## Finding the strain along [100] under uniaxial stress that gives MgZnO2 (Pmc2_1) a chosen transverse strain

Goal: a transverse strain of 0.271 % for MgZnO2 (Pmc2_1), within 0.060 %, by choosing the strain along [100] under uniaxial stress. Method: r2SCAN, run in VASP. Only the settings -1.6, -0.8, +0.8 and +1.6 % are open to us.

We begin at -1.6 %. The result is 0.571 %. So far the value is too high. We know that a crystal that is stretched in one direction usually shrinks across it. The search therefore moves to +0.8 %. The result is -0.299 %.

Draw a straight line through the last two results. It meets the target near -0.77 %. We run the nearest setting, -0.8 %, and get 0.292 %. The result is close enough to 0.271 %. The search is complete after three runs.